Screening hafnium-doped crystals that contain oxygen for a target change in volume per atom

Among 12 hafnium-doped crystals that contain oxygen, we seek one with a change in volume per atom of -1.42 % ± 0.20 %, computing candidates in turn with HSE06 using the unnamed code.

Previously calculated distances to the site's neighbours of the candidates are given below.

| candidate | crystal structure | defect | mean distance to neighbours (Å) |
|---|---|---|---|
| Ca3InO | Pm-3m | Hf-doped, cell of 35 atoms | 2.09 |
| Zr3TiO8 | P-43m | Hf-doped, cell of 48 atoms | 1.99 |
| CaTa4O11 | P6_322 | Hf-doped, cell of 32 atoms | 2.07 |
| ScVO4 | I4_1/amd | Hf-doped, cell of 48 atoms | 1.93 |
| ZnWO4 | P2/c | Hf-doped, cell of 24 atoms | 2.09 |
| Y3TaO7 | Cmcm | Hf-doped, cell of 44 atoms | 2.31 |
| YVO4 | I4_1/a | Hf-doped, cell of 24 atoms | 1.97 |
| TiO2 | Pnma | Hf-doped, cell of 24 atoms | 2.06 |
| Ga2O3 | C2/m | Hf-doped, cell of 30 atoms | 2.09 |
| LaVO4 | P2_1/c | Hf-doped, cell of 24 atoms | 1.98 |
| TaBiO4 | P-1 | Hf-doped, cell of 24 atoms | 2.09 |
| MgBi2O6 | P4_2/mnm | Hf-doped, cell of 36 atoms | 2.08 |

Earlier results for hafnium-doped crystals that contain oxygen show that a larger distance to the site's neighbours mostly goes with a smaller change in volume per atom, which guides the choice. The calculation begins with Hf-doped TiO2 and yields 3.22 %. To lower the result, the next candidate has a larger distance to the site's neighbours: Hf-doped Ca3InO at 2.09 Å, yielding -0.90 %. The value is too high. Hf-doped Y3TaO7, with a larger distance to the site's neighbours (2.31 Å), gives -1.40 %. With this result, the crystal matching -1.42 % is found.